### Protocol: selecting one of the crystals of three elements by its effective electron mass

I want to find, among 13 crystals of three elements, one with an effective electron mass of 0.22 mₑ, within 0.01 mₑ. I compute the candidates one after another with PBEsol+D3(BJ) in SIESTA 5.4.2. Known values of the band gap, from earlier calculations, for each candidate:

| candidate | structure | band gap (eV) |
|---|---|---|
| ZnSnO3 | R32 | 1.02 |
| Zn3TeS2 | P3m1 | 0.37 |
| In7As3P4 | Cm | 0.38 |
| MgZnSe2 | P3m1 | 1.82 |
| CaMg2As2 | P-3m1 | 1.13 |
| MgHgSe2 | P-4m2 | 0.83 |
| Zn2Al2O5 | P6_3/mmc | 2.29 |
| GaIn3P4 | R3m | 0.65 |
| MgSnO3 | R32 | 2.03 |
| ZnCdCl4 | C2/m | 3.82 |
| Si3Sn3N8 | Pm | 1.29 |
| Ga3AlN4 | I-42m | 2.48 |
| KLaTe2 | R-3m | 1.33 |

I guide the choice by a trend seen in earlier results for crystals of three elements: those with a larger band gap mostly have a larger effective electron mass.

My first calculation is for GaIn3P4. It gives 0.09 mₑ.

With the result below the target, I go to a larger band gap and calculate MgZnSe2 (1.82 eV). It gives 0.14 mₑ.

Linear estimate from the last two results: the target at a band gap near 3.69 eV. The closest remaining candidate is ZnCdCl4, with 3.82 eV, and it yields 0.34 mₑ.

The linear estimate points to a band gap of about 2.62 eV. I take Ga3AlN4, whose band gap of 2.48 eV is nearest among the remaining ones, and get 0.22 mₑ.

With this crystal the target is met, and I end the search after four runs.